## The pressure at which TaAlGe2O6 (P4/mmm) attains a given volume per atom

The pressure is sought at which TaAlGe2O6 (P4/mmm) has a volume per atom of 10.72 Å³, within 0.05 Å³, using calculations with CHGNet 0.3.0 in the chgnet package. Calculations are available only at 0, 5, 10 and 20 GPa.

A first calculation at 0 GPa gives 11.76 Å³.
Since pressure lowers the volume per atom and the present value is too high, 5 GPa is the natural next setting. It yields 11.48 Å³.
A straight line through the last two runs reaches the target at about 18.6 GPa. The nearest available setting, 20 GPa, gives 10.73 Å³.
With this value inside the tolerance, no further runs are needed.